Which of 9 crystals of space group R3m that contain chromium has an elastic constant C44 of 54.99 GPa, within 5.00 GPa? The elastic constant C44 is calculated for one candidate at a time with MACE-MPA-0 in MACE. For each candidate, the formation energy from earlier calculations is as follows.

| candidate | formation energy (eV/atom) |
|---|---|
| NbCrSiC | -0.2796 |
| ZrHf2Cr2N5 | -1.2270 |
| TiCrC | -0.3604 |
| TiCrSiN | -0.7214 |
| HfTi4Cr2N7 | -1.3710 |
| MnCrTe2 | -0.0350 |
| TaNbMnCr3 | -0.1248 |
| Hf2NbCr2N5 | -1.0878 |
| CrAgSeS | -0.4121 |

Candidates are selected according to a trend among crystals of space group R3m that contain chromium: earlier results show that a higher formation energy mostly goes with a lower elastic constant C44. Calculation begins with TiCrC, whose elastic constant C44 is 42.42 GPa. Too low, so the search turns to a lower formation energy, choosing CrAgSeS (-0.4121 eV/atom), which gives 17.57 GPa. With CrAgSeS the result moved away from the target, so formation energy is an imperfect guide. To raise the result, Hf2NbCr2N5, with a lower formation energy of -1.0878 eV/atom, is calculated next: 136.56 GPa. A straight line through the last two results puts the target at a formation energy of about -0.6246 eV/atom. Of those left, TiCrSiN comes nearest (-0.7214 eV/atom) and gives 58.75 GPa. It is thus the crystal sought, found after four runs.